I looked for the strain along [1-100] under uniaxial stress that brings the uniaxial stress of ZnSiO3 (R-3) to 2.35 GPa, within 0.40 GPa, using PBE in the unnamed code. We can only run at -1.5, -0.75, +0.75 and +1.5 %, which means the closest match among those is the best we can report.

Starting at -1.5 %, the result is -4.38 GPa. The value so far is too low. Since more stretching needs more tensile stress, the next setting to try is +0.75 %, which gave 2.15 GPa. Good enough, as it's inside the tolerance, and the search ends there.